Which of the crystals that contain tantalum has the shear modulus I am after

I want to find which of 11 crystals that contain tantalum has a shear modulus of 59 GPa, within 4 GPa. I calculate the shear modulus for one candidate at a time with PET-OMAD-S in UPET 0.3.1. Earlier calculations give the following formation energies for the candidates:

| candidate | structure | formation energy (eV/atom) |
|---|---|---|
| TaAl2Ru | I4/mmm | −0.2252 |
| TaWMo2Si8 | I-4m2 | −0.5251 |
| ZrTa2N3 | P-62m | −1.4360 |
| Ta2Nb2CN3 | Cmm2 | −1.1318 |
| TiTa2NbAl8 | Imm2 | −0.3155 |
| Ta2W3Si5Ge5 | Cm | −0.2714 |
| Ta5NbC3 | P31m | −0.6351 |
| TaNb3Bi4 | Pmm2 | 0.2892 |
| TiTaVAl5 | P4/mmm | −0.2921 |
| Ta5Pt3Si8 | Pm | −0.4619 |
| Ta2Nb3C5 | R-3m | −0.6565 |

From what I have seen before for crystals that contain tantalum, the shear modulus tends to fall as the formation energy rises. I pick candidates on that basis.

The first candidate is Ta2Nb2CN3, and its shear modulus comes out as 189 GPa. Above target. Next candidate: TaNb3Bi4, formation energy 0.2892 eV/atom, which is higher. It gives 42 GPa. To bring the value up I chose TaAl2Ru, whose formation energy of −0.2252 eV/atom is lower. Its result is 57 GPa. Good enough: this crystal meets the target, and it took three runs.